### Searching crystals of space group Pm for a chosen maximum zone-centre phonon frequency without LO shift

The question is which of 10 crystals of space group Pm has a maximum zone-centre phonon frequency without LO shift of 458 cm⁻¹, within 20 cm⁻¹. We calculate the maximum zone-centre phonon frequency without LO shift with PET-MAD-S 1.6 in UPET 0.3.1, one candidate at a time. From earlier calculations, we already know the mean nearest-neighbour distance of each candidate:

```
candidate,mean nearest-neighbour distance (Å)
ZrVSiGe,2.5292
Si7Ge,2.3598
Mo2Sn2N5F5,1.9238
Zn8Te3Se3S2,2.4397
In2BSb2As,2.4275
InCu3Ag2Sn2,2.6618
Ti3MoSi4,2.4549
Ga3BiN4,1.9756
CuAg5Ge2,2.7688
Ti2PtIrSi4,2.4050
```

Among crystals of space group Pm, a larger mean nearest-neighbour distance has mostly gone with a lower maximum zone-centre phonon frequency without LO shift in earlier results, so we can use the mean nearest-neighbour distance as a guide.

Let's begin with Si7Ge. Its maximum zone-centre phonon frequency without LO shift is 501 cm⁻¹.

Since that's too high, we look for a larger mean nearest-neighbour distance. For Ti2PtIrSi4 the mean nearest-neighbour distance is 2.4050 Å, and the result is 475 cm⁻¹.

So this crystal is the match, and the search ends after two runs.